The task is to find the biaxial strain in the (001) plane at which NaSbS2 (C2/m) has a volume per atom of 23.23 Å³, to within 0.08 Å³. I use r2SCAN in VASP 6.6.1 for the runs. Calculations can be run at -1.5, 0, +1.5 and +3 %, but not at values in between or beyond these.

My first run is at +1.5 % and gives 23.78 Å³.

So far the result has been too high. Stretching a crystal usually gives it more volume, which is why I chose 0 % for the next run. The result was 23.25 Å³. The search is complete after two runs, as the result falls within the tolerance.